Which biaxial strain in the (0001) plane gives Hf2MoCN2 (P3m1) a mean nearest-neighbour distance of 2.1738 Å, within 0.0004 Å? Runs with PBEsol in VASP 6.6.1 settle it. The available settings are -1.5, -1, -0.5 and 0 %, and no others can be run.

At 0 % the result is 2.1803 Å. So far the result is too high. Because stretching a crystal usually moves its atoms apart, the search moves to −1 %, which gives 2.1738 Å. This is within the tolerance of the target, so the search ends.